At which biaxial strain in the (001) plane does the volume per atom of ThB6 (Pm-3m) reach 9.741 Å³, within 0.020 Å³? We answer this with MACE-MPA-0 calculations in MACE 0.3.16. The choice of setting is limited to -1.6, -0.8, 0, +0.8 and +1.6 %.

We start at 0 %. The result is 9.874 Å³. The current result is too high. It is known that stretching a crystal usually gives it more volume. This points to -1.6 %, which gives 9.632 Å³. From a straight line through the last two points, the target lies at about -0.88 %. The run at -0.8 % gives 9.753 Å³. That is close enough to 9.741 Å³. No further runs are needed.